## Searching over the pressure for a wanted Fermi velocity of MgB2 (P6/mmm)

The Fermi velocity of MgB2 (P6/mmm) depends on the pressure. We look for the pressure that gives 8.571 ×10⁵ m/s, within 0.020 ×10⁵ m/s. For this we run PBEsol calculations in the unnamed plane-wave code. Only a fixed set of settings is available. These are 0, 5, 10 and 20 GPa.

The first run is at 0 GPa. It gives 8.414 ×10⁵ m/s. The first run used the setting at one end of the range, and its result was too low. Only settings on one side of it are left. The next run uses 10 GPa. It gives 8.614 ×10⁵ m/s. The runs at 0 GPa and 10 GPa bracket the target. We try 5 GPa, which lies between them. The result is 8.515 ×10⁵ m/s. The search ends without a match. The results for 5 GPa and 10 GPa lie on either side of 8.571 ×10⁵ m/s. Both miss the tolerance. We report 10 GPa, with 8.614 ×10⁵ m/s, as the closest. Between the two results, a straight line reaches 8.571 ×10⁵ m/s at about 7.8 GPa.